Target: net spin moment per atom of CaZrMn2Co2 (Imm2) equal to 0.573 μB within 0.007 μB, varying biaxial strain in the (001) plane. Method LDA, code VASP. The input structures are PBEsol-relaxed. There are no runs outside -1, 0, +1 and +2 %, so intermediate settings cannot be checked.

I began at 0 % and got 0.625 μB.
The value is above target. To find the direction, a second run at -1 % gives 0.576 μB.
The target was 0.573 μB, and this result is within the tolerance, which ends the search.